Runs with optB88-vdW in CP2K 2026.2 determine at which biaxial strain in the (0001) plane the mean nearest-neighbour distance of Mg3Au (P6_3/mmc) comes to 2.762 Å, within 0.001 Å. Calculations are available only at -1.6, -0.8, 0, +0.8 and +1.6 %.

At 0 %, the first run yields 2.749 Å.

The value so far is too low. Since stretching a crystal usually moves its atoms apart, the next setting is +1.6 %, which gives 2.762 Å.

This is within tolerance of the target, 2.762 Å, and the search ends after two runs.